### Which of the crystals of 5 elements has the wanted mean nearest-neighbour distance

The task is to find, among 14 crystals of 5 elements, a crystal whose mean nearest-neighbour distance is 2.440 Å to within 0.030 Å. The mean nearest-neighbour distance is computed with PBEsol in VASP, one crystal after another. Below is the mean atomic mass of each candidate, known before the search starts.

| candidate | structure | mean atomic mass (u) |
|---|---|---|
| Al3In3Sb3As2P | Cm | 80.96 |
| Ta2BiPSe4O4 | Cm | 81.81 |
| Li4Ti2SiPbO10 | P-4m2 | 28.82 |
| In2Cu2TeSeS2 | P1 | 78.43 |
| NaLaTaAlO6 | F-43m | 46.58 |
| SrCaRuSnO6 | P4mm | 44.35 |
| Y3ZnTlAs2P2 | Cmm2 | 83.14 |
| Li5MoAsPN | Pmmm | 27.84 |
| TaNbTl2S5O | Pmmm | 85.89 |
| Sn4Pb6Te6SeS3 | C2 | 132.94 |
| Ca6As2I2Br3Cl | P-4m2 | 65.66 |
| RbKY2Cd2As4 | Cm | 82.69 |
| ZrZnCuAgSe4 | I-4 | 80.49 |
| Al3Ga6InSb2P12 | C2 | 51.22 |

Among crystals of 5 elements, a higher mean atomic mass has so far mostly gone with a larger mean nearest-neighbour distance. This guides the choice of the next candidate.

The first calculation, for Li5MoAsPN, gives 2.169 Å. With the value too low, the next choice is NaLaTaAlO6, which has a higher mean atomic mass of 46.58 u and gives 2.060 Å. The result for NaLaTaAlO6 moved away from the target, against the rule of thumb. So the mean atomic mass is not all that counts, and we continue the search. As the value falls short of the target, the next candidate is chosen with a higher mean atomic mass. This is In2Cu2TeSeS2 (78.43 u), which yields 2.382 Å. From the last two results, a linear estimate gives a mean atomic mass of about 84.17 u. Among the crystals not yet calculated, Y3ZnTlAs2P2 is closest with 83.14 u. Its result is 2.636 Å. The value exceeds the target. Next is ZrZnCuAgSe4, with a lower mean atomic mass, namely 80.49 u. The calculation gives 2.444 Å. This crystal matches the target of 2.440 Å, and the search ends after five runs.